### Searching over the biaxial strain in the (11-20) plane for a wanted volume per atom of Al2In3P5 (R3m)

Which biaxial strain in the (11-20) plane gives Al2In3P5 (R3m) a volume per atom of 23.2 Å³? A result within 0.1 Å³ counts as a hit. Runs are made with PET-OMat-S in UPET 0.3.1. The calculations can be done only at -3, -2, -1 and 0 %.

The first run is at 0 %. It gives 24.1 Å³. So far the result is too high. Since stretching a crystal usually gives it more volume, we move to -2 %. The result is 23.5 Å³. By a straight line through the last two points, the target lies at about -3.0 %. We run at -3 %, the nearest setting. This gives 23.2 Å³. The tolerance is met. The search took three runs in total.

Every run from this section appears in the following table. The rows follow the order of the runs.

```
strain (%),volume per atom (Å³)
0,24.1
-2,23.5
-3,23.2
```